The goal was to identify which of 12 crystals of space group I-4 has a bulk modulus of 17.65 GPa to within 2.00 GPa. For this purpose, the bulk modulus was calculated with PBEsol in SIESTA 5.4.2, one candidate after another. The following table gives, for each candidate, the formation energy known from earlier calculations.

```
candidate    formation energy (eV/atom)
BiPS4                             -0.36
GeSnS4                            -0.33
ZnInCdCuS4                        -0.63
Mg2SiSnAs4                        -0.27
AlPS4                             -0.64
TiSnS4                            -0.74
AlCdCuHgSe4                       -0.50
LiGa2AgSe4                        -0.65
Mg2SiGeP4                         -0.33
VBS4                              -0.50
HfTiS4                            -1.23
NiCu2PbS4                         -0.27
```

Since earlier results for crystals of space group I-4 show that a higher bulk modulus is mostly found where the formation energy is higher, the search was directed accordingly.

The first candidate, NiCu2PbS4, gives a bulk modulus of 77.99 GPa. The value exceeds the target, and we therefore selected TiSnS4, whose formation energy of -0.74 eV/atom is lower. Its calculation gives 17.88 GPa. This candidate is accordingly the crystal in question, which brought the search to an end.